Among 11 crystals of space group P6/mmm, we look for one whose mean nearest-neighbour distance comes to 1.5789 Å within 0.0200 Å, calculating the mean nearest-neighbour distance with PET-OMat-S in UPET 0.3.1 for one candidate after another.

Each candidate's mean atomic mass is known beforehand, as the following table shows.

```
candidate   mean atomic mass (u)
YCd3Si2                    80.38
RuSn                      109.89
ZrNi6Si6                   47.07
AlNi                       42.84
NaRu3Si2                   63.73
NaLaPd10                  102.18
LiC6                       11.29
BaScIr6Si4                120.66
Hf4Sn3                    152.87
CaZn2Pd3                   81.68
FeSn                       87.28
```

The candidates are chosen with a rule drawn from earlier results for crystals of space group P6/mmm, in which those with a higher mean atomic mass have mostly shown a larger mean nearest-neighbour distance. The search starts with RuSn, and the result is 2.7316 Å. Being too high, this points towards a lower mean atomic mass. The candidate LiC6, with a mean atomic mass of 11.29 u, gives 1.5698 Å. With this value inside the tolerance, the crystal in question has been found.